**Volume per atom among crystals of space group I-42d that contain tin**

Search among 13 crystals of space group I-42d that contain tin for a volume per atom of 20.430 Å³, within 0.700 Å³. Each volume per atom is calculated separately, with PBEsol in VASP. The mean atomic mass is known for all of them. It is listed below.

```
candidate  mean atomic mass (u)
SnTe2                    124.64
BeSnAs2                   69.39
BeSnSb2                   92.81
GeSnSb2                  108.72
La4Sn2Pb                 142.89
MgSnAs2                   73.21
CuSnP2                    61.05
Ge3Sn                     84.15
CdSnBi2                  162.27
ZnSnSb2                  106.90
BeSnP2                    47.42
CdSnSb2                  118.66
GeSnN2                    54.84
```

For crystals of space group I-42d that contain tin, a higher mean atomic mass mostly goes with a larger volume per atom. We use this to pick the next candidate.

The first candidate is BeSnSb2. Its volume per atom comes out at 27.653 Å³. The result is above the target. So the next pick is GeSnN2, with a lower mean atomic mass of 54.84 u. It gives 14.168 Å³. A straight line through the last two results puts the target at a mean atomic mass of about 72.47 u. Of the candidates left, MgSnAs2 comes nearest, at 73.21 u. It gives 27.571 Å³. Draw a straight line through the last two results. The target falls at a mean atomic mass of roughly 63.42 u. Next: CuSnP2, with 61.05 u. It gives 20.748 Å³. The tolerance is met, so this is the crystal we wanted.